# The in-plane stress of Y3ScCu4 (Im-3m) as a function of biaxial strain in the (001) plane

The target is an in-plane stress of −2.18 GPa for Y3ScCu4 (Im-3m), within 0.40 GPa. We calculate with PET-MAD-S 1.6 in UPET to locate the biaxial strain in the (001) plane that gives it. Runs are available at -3, -1.5, +1.5 and +3 % and at no other setting.

A first calculation at +1.5 % gives 1.98 GPa.

It is known that more stretching needs more tensile stress. As the present result is too high, the search continues with −1.5 % and finds −1.97 GPa. This falls inside the tolerance, and no further run is needed.